At what pressure does the lattice parameter b of MgCuPCl (Pmm2) reach 4.197 Å, within 0.009 Å? Calculations with PBE in GPAW 26.7.0 answer this. Only 0, 1.5, 3 and 6 GPa are open to calculation.

At 0 GPa, the result is 4.264 Å.

The value so far is too high. Since pressure usually shortens the lattice parameters, the next setting is 3 GPa. It gives 4.152 Å.

A linear estimate from the last two points gives about 1.8 GPa. We run the closest available setting, 1.5 GPa, and get 4.202 Å.

This meets the target, 4.197 Å, within the tolerance. The search took three runs.